### Adjustment of share of Zn replaced by Hg to obtain a prescribed density for Zn2TeS (P3m1)

For Zn2TeS (P3m1), the share of Zn replaced by Hg is varied until the density comes within 0.200 g/cm³ of 4.879 g/cm³, with each setting calculated in LAMMPS at the Stillinger-Weber level. Calculations can be performed only at 0, 25, 50, 75 and 100 %.

The first run is made at 100 % and gives 8.027 g/cm³.

Because the first run was placed at the end of the available range and its value was too high, the search is restricted to the settings on one side. The next run uses 50 %, and 6.638 g/cm³ is obtained.

To continue the change that moved the value toward the target, the next run is placed at 25 %. The result is 5.860 g/cm³.

The direction of the last step was correct, but its size was too small. A further step to 0 % gives 4.966 g/cm³.

The target is thereby met within the tolerance, so no further runs are made.